The question was which of 12 crystals that contain selenium has a band gap of 2.391 eV, within 0.030 eV. The band gap was calculated with PBE0@PBE in GPAW, for one candidate at a time. The crystal structures had been relaxed with PBE+D3(BJ) before these calculations were made.

The candidates are listed below together with their mean atomic mass, known from before.

| candidate | structure | mean atomic mass (u) |
|---|---|---|
| Sn3Se2S4 | C2/m | 71.37 |
| Ta3SeI7 | P6_3mc | 137.28 |
| Sb4Se3SI4 | Pm | 105.30 |
| WSeS | C2/m | 98.29 |
| Al4Se3S | P3m1 | 47.11 |
| Mo4Se7S | Cm | 80.72 |
| W2SeS3 | Pm | 90.47 |
| WMoSe4 | C2/m | 99.28 |
| GaIn3Se3S | Pm | 85.39 |
| Bi2Sb2Se5S | Pm | 108.84 |
| ZrHf3Se4S4 | P3m1 | 89.23 |
| WSeS | R3m | 98.29 |

The candidates were chosen with the help of earlier results for crystals that contain selenium, in which a higher mean atomic mass mostly goes together with a smaller band gap.

The first calculation was done for WSeS (C2/m) and gave a band gap of 1.954 eV. Too low, so the search moved to a lower mean atomic mass, choosing Sn3Se2S4 at 71.37 u. It gave 2.156 eV. To bring the result up, Al4Se3S was taken next, as its mean atomic mass of 47.11 u is lower. It gave 2.607 eV. No crystal meeting the criteria was identified in three runs. A mean atomic mass in the range 47.11 u to 71.37 u is indicated by the results and by the rule used for the search, but no candidate that has not yet been tried lies in that range. The best result, 2.607 eV, was obtained for Al4Se3S.